Among 8 crystals of space group P4_2nm that contain oxygen, one with a lattice parameter c of 9.168 Å, within 0.009 Å, is sought. Candidates are calculated one at a time with PBEsol in VASP 6.6.1. The mean atomic mass of each candidate is already known:

| candidate | mean atomic mass (u) |
|---|---|
| ZrCuTeO6 | 42.0 |
| TaNbZnO6 | 48.4 |
| TaNbMnO6 | 47.2 |
| ZrCuMoO6 | 38.5 |
| ZrCuWO6 | 48.3 |
| MgTaNbO6 | 43.8 |
| TiNbAlO6 | 29.3 |
| TaNbGeO6 | 49.2 |

In earlier results for crystals of space group P4_2nm that contain oxygen, mean atomic mass and lattice parameter c mostly rise together, a higher mean atomic mass coming with a larger lattice parameter c. The next candidate is chosen accordingly.

First comes TiNbAlO6, which gives 8.840 Å.

The value is too low, so MgTaNbO6 is tried next for its higher mean atomic mass of 43.8 u. It gives 9.165 Å.

Being close enough to 9.168 Å, this crystal ends the search.